For PbO2 (rutile), we search for the biaxial strain in the (110) plane that gives a mean nearest-neighbour distance of 2.1694 Å, with a tolerance of 0.0010 Å. The calculations use PBEsol in Quantum ESPRESSO 7.5. The settings we are able to run are -0.5, 0, +0.5 and +1 %, and no others.

Our starting point is +0.5 %, with a result of 2.1767 Å.

The result so far is too high. Since stretching a crystal usually moves its atoms apart, the next run uses 0 %, which gives 2.1723 Å.

Fitting a straight line to the last two points gives about -0.33 %. The closest setting we can use is -0.5 %, with a result of 2.1663 Å.

Here the search runs out of settings. 2.1694 Å lies between what -0.5 % and 0 % give, but both results are outside the tolerance. The nearer one comes from 0 %, with 2.1723 Å. A straight line between the two results suggests about -0.24 % as the setting that would reach the target.